### Search over strain along [001] under uniaxial stress for a given minimum direct gap of GaInO3 (Cm)

This section determines, by LDA calculations in CP2K, the strain along [001] under uniaxial stress that brings the minimum direct gap of GaInO3 (Cm) to 1.22 eV with a tolerance of 0.01 eV. It should be borne in mind that the workflow permits runs at 0, +1, +2 and +3 % alone.

The first run, at 0 %, gives 1.26 eV. The first run was made at one end of the range of settings, and its value came out too high. Only settings on one side of it therefore remain, so +1 % was run next, giving 1.21 eV. The target is reached to within tolerance, and the search ends. By interpolation between the calculated points, the value would equal 1.22 eV at roughly +0.80 %.